Target lattice parameter a of BaClF (P4/nmm): search over share of Ba replaced by Sr

Sought: the share of Ba replaced by Sr at which BaClF (P4/nmm) has a lattice parameter a of 4.389 Å, within 0.010 Å. Calculated with PBE in Quantum ESPRESSO 7.5. No settings other than 0, 25, 50, 75 and 100 % are available for runs.

First run at 0 %: 4.443 Å. Because the first run, at the end of the range, already came out too high, the search moves to the remaining side and continues with 25 %: 4.384 Å.

The result is within the tolerance, and the search stops. Interpolation between the runs puts exactly 4.389 Å at about 22.9 %.